We have 14 crystals of space group R-3. We want one whose maximum zone-centre phonon frequency without LO shift is 1466.7 cm⁻¹, give or take 30.0 cm⁻¹. The maximum zone-centre phonon frequency without LO shift comes from SevenNet-0 calculations in SevenNet 0.13.0, one crystal after another. From earlier calculations, the volume per atom of each candidate is known:

| candidate | volume per atom (Å³) |
|---|---|
| Li2NbVO6 | 10.304 |
| La2ScAlO6 | 12.312 |
| La2HfPbO6 | 16.499 |
| AlGaO3 | 9.420 |
| Sr2ScBiO6 | 14.388 |
| NbSbH2O6 | 9.190 |
| LiBiO3 | 13.059 |
| La2TiPbO6 | 15.388 |
| CuBiC2O6 | 11.629 |
| TaNbAg2O6 | 12.569 |
| La2ZrPbO6 | 16.809 |
| CuSbC2O6 | 11.161 |
| Y2AlNiO6 | 10.826 |
| ZrNiO3 | 11.772 |

We use a trend from earlier results. In crystals of space group R-3, the maximum zone-centre phonon frequency without LO shift is mostly lower when the volume per atom is larger. The search begins with La2ScAlO6, which gives 686.2 cm⁻¹. Below the target. Next candidate: NbSbH2O6, with a smaller volume per atom of 9.190 Å³. Result: 1474.0 cm⁻¹. That matches the target. The search stops here.